This search looks for a mean nearest-neighbour distance of 2.632 Å, within 0.008 Å, among 8 crystals that contain selenium. Each candidate is calculated in turn with PBE+D3(BJ) in VASP.

Each candidate is listed with its known mean atomic mass.

```
candidate	mean atomic mass (u)
Zn4TeSe2S (P3m1)	72.4
NbPt2Se6 (C2/m)	106.3
VW3Te2Se6 (P3m1)	111.0
Al4SeS3 (P-3m1)	35.4
W2Te3Se (P-6m2)	138.2
W4TeSe7 (Cm)	118.0
W3MoTe5Se3 (Pm)	126.9
Pt3Se5S (P31m)	112.5
```

Previous results on crystals that contain selenium indicate that the mean nearest-neighbour distance is mostly larger where the mean atomic mass is higher. The search relies on this trend.

1. Our first candidate, W4TeSe7, yields 2.551 Å.
2. The result undershoots. A higher mean atomic mass should help, so we take W2Te3Se (138.2 u). It returns 2.679 Å.
3. The last two results define a straight line. It meets the target at a mean atomic mass of roughly 130.8 u. We take W3MoTe5Se3 (126.9 u), the nearest candidate left, and obtain 2.632 Å.

The search is complete after three runs, as this crystal meets the target within the tolerance.